The search seeks, among 12 crystals of space group Amm2, one with an effective hole mass of 0.53 mₑ to within 0.05 mₑ, calculating each candidate in turn with r2SCAN in GPAW 26.7.0. Earlier calculations give the following minimum direct gaps for the candidates.

| candidate | minimum direct gap (eV) |
|---|---|
| ZrTiPb2O6 | 3.115 |
| AlIn3Sb2P2 | 0.392 |
| Sr2HfTiO6 | 3.313 |
| CaHf2SnO6 | 3.692 |
| NbAlPb2O6 | 1.847 |
| AlGaIn6Se8 | 0.698 |
| Zn3CdSeS3 | 1.592 |
| Ba3SrTi2O8 | 2.364 |
| KYHf2O6 | 4.987 |
| KHf2BiO6 | 4.441 |
| BaCaTi2O6 | 2.815 |
| PbZrO3 | 3.323 |

Candidates are selected according to a trend among crystals of space group Amm2: earlier results show that a larger minimum direct gap mostly goes with a larger effective hole mass.

1. For PbZrO3, the first candidate, the effective hole mass comes out as 0.61 mₑ.
2. Too high, so the search turns to a smaller minimum direct gap, choosing Sr2HfTiO6 (3.313 eV), which gives 1.33 mₑ.
3. Against the rule of thumb, Sr2HfTiO6 lies further from the target, a sign that minimum direct gap is not all that counts. To lower the result, Zn3CdSeS3, with a smaller minimum direct gap of 1.592 eV, is calculated next: 0.40 mₑ.
4. The last two results, joined by a straight line, point to a minimum direct gap near 1.833 eV. Among those left, NbAlPb2O6 at 1.847 eV is closest, and it gives 0.51 mₑ.

This meets the target of 0.53 mₑ within the tolerance, so the crystal is the one looked for.